# A crystal with a given surface energy among films that contain zinc

Target: a surface energy of 0.752 J/m², within 0.040 J/m². Candidates: 13 films that contain zinc. Each is calculated with r2SCAN+D4 in the unnamed code, one at a time. Earlier calculations provide the mean nearest-neighbour distance for all candidates. They are listed here.

```
candidate          crystal structure    film  mean nearest-neighbour distance (Å)
SrZnO2(010)                     Pnma   6.6 Å                                2.043
ZnCd3O4(010)                    C2/m   4.9 Å                                2.027
Mg2Zn3Te5(010)                   R3m   8.7 Å                                2.636
ZnSb2(001)                      Pa-3  13.1 Å                                2.738
ZnHgO2(11-20)                   P3m1   5.1 Å                                1.903
ZnHgSe2(100)                  Pna2_1  14.3 Å                                2.465
ZnBe3TeSe2S(010)                  Cm  11.4 Å                                2.194
ZnTe(110)                zinc blende   6.6 Å                                2.592
Mg3ZnO4(110)                  P4/mmm  10.6 Å                                2.092
Zn2Cd2SeS3(11-20)                R3m   4.0 Å                                2.345
MgZnO2(110)                   P4/mmm  17.0 Å                                2.108
MgZn4O5(100)                    C2/m   4.3 Å                                1.870
Zn2GaNO2(100)                 Cmc2_1   4.8 Å                                1.895
```

For films that contain zinc, a larger mean nearest-neighbour distance mostly goes with a lower surface energy. The choice of candidate follows this.

1. The first candidate is MgZnO2(110). Its surface energy comes out at 1.105 J/m².
2. To bring the value down, a crystal with a larger mean nearest-neighbour distance is chosen. This is Zn2Cd2SeS3(11-20) (2.345 Å), which gives 0.455 J/m².
3. A straight line through the last two results puts the target at a mean nearest-neighbour distance of about 2.237 Å. Of those left, ZnBe3TeSe2S(010) is nearest, with 2.194 Å. It gives 0.842 J/m².

The search stopped after three runs. According to the results and the search rule, the wanted mean nearest-neighbour distance lies between 2.194 Å and 2.345 Å. No untried candidate has a mean nearest-neighbour distance in this range. The closest result was 0.842 J/m², for ZnBe3TeSe2S(010).